The strain along [001] under uniaxial stress at which CuAu (P4/mmm) has a transverse strain of 0.932 % (tolerance 0.100 %) is determined from a series of PBEsol calculations with the unnamed plane-wave code. Calculations are available only at -3, -1.5, +1.5 and +3 %.

The search begins at +3 % with a result of -1.197 %.

It is known that a crystal that is stretched in one direction usually shrinks across it. As the value so far is too low, the search continued with -1.5 %. The result was 0.669 %.

The target has not yet been reached in this direction. At -3 %, further on, the value is 1.390 %.

No available setting reaches 0.932 % within the tolerance. The two results that enclose it come from the neighbouring settings -3 % and -1.5 %. -1.5 % is the closer one, with 0.669 %. Linear interpolation places the target at about -2.0 %.